The question is which of 10 crystals of two elements reaches a band gap of 3.71 eV, give or take 0.20 eV. Each candidate gets its own r2SCAN50 calculation in VASP. For guidance, this is the known mean atomic mass of each candidate:

```
candidate	structure	mean atomic mass (u)
MgTe	wurtzite	76.0
PbS	rock salt	119.6
PbTe	rock salt	167.4
CdS	wurtzite	72.2
NaI	zinc blende	74.9
CaS	rock salt	36.1
NaCl	rock salt	29.2
CaSe	rock salt	59.5
KBr	rock salt	59.5
CdTe	zinc blende	120.0
```

Earlier results for crystals of two elements show that those with a higher mean atomic mass mostly have a smaller band gap. We can use that to guide the choice. Our first calculation is for NaI, and it gives 7.22 eV. Since the result is above the target, we pick CdTe with its higher mean atomic mass of 120.0 u. That gives 3.83 eV. That matches the target of 3.71 eV within the tolerance, so this crystal is the one we wanted.